# Finding the share of V replaced by Cr that gives V (bcc) a wanted volume per atom

Here we search for the share of V replaced by Cr that gives V (bcc) a volume per atom of 12.9 Å³, within 0.1 Å³, using PET-OMAD-S in UPET 0.3.1. Keep in mind that runs can be done at 0, 25, 50, 75 and 100 % and nowhere in between.

The first run, at 25 %, gives 12.4 Å³.
This is below the target, but one point does not give a direction. A second run at 50 % gives 11.9 Å³.
Wrong direction. Going to the other side, at 0 %, gives 12.9 Å³.
That is close enough to 12.9 Å³, so we stop.